Pressure needed for Al4GaBN6 (Cm) to reach a target band gap

Calculations with PBE+D3 in CP2K 2026.2 were run to find the pressure that brought the band gap of Al4GaBN6 (Cm) to 3.63 eV within 0.01 eV. All calculations used structures previously relaxed at the PBE level. Only the settings 0, 3, 6 and 9 GPa were available for runs.

The search started at 9 GPa, which gave 3.71 eV. The search started from an end setting, where the value was found to be too high. This left settings on one side only. 6 GPa followed and yielded 3.63 eV. The result met the target of 3.63 eV within the tolerance, so no further runs were made.